Find the thickness of a film with (010) faces at which ZnGeN2 (P2_1/c) has a mean nearest-neighbour distance of 1.8420 Å, within 0.0020 Å. The runs use PBEsol in Quantum ESPRESSO 7.5. The available settings are limited to 6.4, 9.6, 12.7 and 15.9 Å.

The first run, at 15.9 Å, gives 1.8733 Å. An end setting was used first and its value is too high. Only one side is left to search, and 12.7 Å comes next, with 1.8687 Å.

The last step went the right way but not far enough, so the next run is at 6.4 Å, further on. It gives 1.8406 Å. This lies within the tolerance, so the search ends after three runs.

The following table summarizes every run described above, in order.

| thickness (Å) | mean nearest-neighbour distance (Å) |
|---|---|
| 15.9 | 1.8733 |
| 12.7 | 1.8687 |
| 6.4 | 1.8406 |